### A crystal with a chosen density, picked from crystals of space group P4_2/ncm

Target: a density of 1.832 g/cm³, within 0.300 g/cm³. Candidates: 8 crystals of space group P4_2/ncm. Each is calculated in turn with PBE+D3(BJ) in VASP.

The mean atomic mass of each candidate is already known:

| candidate | mean atomic mass (u) |
|---|---|
| CuCl | 49 |
| AuBr | 138 |
| AuCl | 116 |
| KH2N | 14 |
| NaH2N | 10 |
| LiH2N | 6 |
| AgH2N | 31 |
| AuI | 162 |

Among crystals of space group P4_2/ncm, those with a higher mean atomic mass mostly have a higher density. The search uses this.

1. The first candidate is LiH2N. Its density is 1.369 g/cm³.
2. Below the target. A higher mean atomic mass is needed, so KH2N comes next, with 14 u. Its result is 1.833 g/cm³.

This crystal meets the target. Done.